**Using the pressure to bring the lattice parameter b of TiMoSnC (Pmm2) to a chosen value**

The question was at which pressure the lattice parameter b of TiMoSnC (Pmm2) would reach 3.12 Å, within 0.01 Å, and we answered it with SevenNet-l3i5 calculations in SevenNet 0.13.0. Only the settings 0, 1.5, 3 and 6 GPa are admissible for the calculations.

To begin with we ran at 0 GPa, and the result was 3.16 Å. At this point the value was too high. We knew that pressure usually shortens the lattice parameters, so we moved to 1.5 GPa, which gave 3.14 Å. Going by a straight line through the two latest results, the target sat at roughly 3.0 GPa. The closest setting on offer was 3 GPa, which came out at 3.12 Å. With 3.12 Å at 3 GPa, the target was met. That took three runs in total.